Here 13 crystals of space group P-43m that contain sulfur are screened for a formation energy of -0.787 eV/atom, with a tolerance of 0.030 eV/atom, by calculating one candidate after the other with PBEsol in VASP.

The mean atomic mass is already known for every candidate and is listed below.

| candidate | mean atomic mass (u) |
|---|---|
| Mg4Se3S | 45.77 |
| Tl4SnS4 | 118.27 |
| Be3HgS4 | 44.48 |
| Hg4Se3S | 133.92 |
| Mg3Ag2S4 | 46.32 |
| NbCu3S4 | 51.47 |
| Tl4MoS4 | 115.75 |
| Na7LiS4 | 24.68 |
| Na2Cd3S4 | 56.83 |
| Cd3HgS4 | 83.26 |
| ZnCd3S4 | 66.36 |
| Zn4SeS3 | 54.58 |
| Rb4GeS4 | 60.30 |

Among crystals of space group P-43m that contain sulfur, earlier results indicate that a higher mean atomic mass usually goes with a higher formation energy. That trend is used to guide the search.

The first candidate is Na7LiS4, and its formation energy comes out at -1.081 eV/atom. The value falls short, so the next choice is Zn4SeS3, whose mean atomic mass of 54.58 u is higher. Its result is -0.770 eV/atom. That matches the target of -0.787 eV/atom, and the search ends after two runs.